**Matching a target minimum direct gap within crystals that contain gallium**

The question is which of 14 crystals that contain gallium reaches a minimum direct gap of 2.04 eV within 0.10 eV. Each candidate gets its own LDA calculation in GPAW 26.7.0. Before these calculations I relaxed the structures with PBEsol. Below are the candidates with their known mean atomic mass.

| candidate | mean atomic mass (u) |
|---|---|
| Al5GaN6 (P3m1) | 24.06 |
| GaAlAs2 (Pmn2_1) | 61.64 |
| GaP (R-3m) | 50.35 |
| GaHO2 (Pnma) | 25.68 |
| GaAlAs2 (P-4m2) | 61.64 |
| GaAl3As4 (Amm2) | 56.29 |
| AlGa2In3P6 (C222) | 58.06 |
| ZnGa4CdO8 (F-43m) | 41.76 |
| Al4Ga3InN8 (Pm) | 34.00 |
| SrGa2O4 (Cc) | 41.58 |
| Sc2Ga5InN8 (P-42m) | 41.59 |
| ScGaN2 (P-4m2) | 35.67 |
| AlGaIn2O6 (Cm) | 42.23 |
| AlGa2N3 (Cmc2_1) | 34.74 |

The choice is guided by earlier results for crystals that contain gallium, where a higher mean atomic mass has mostly come with a smaller minimum direct gap.

The first candidate is GaP, and its minimum direct gap comes out as 1.12 eV. Too low, so I move to a lower mean atomic mass and pick ScGaN2 (35.67 u). The result is 2.09 eV. So this is the one, found after two runs.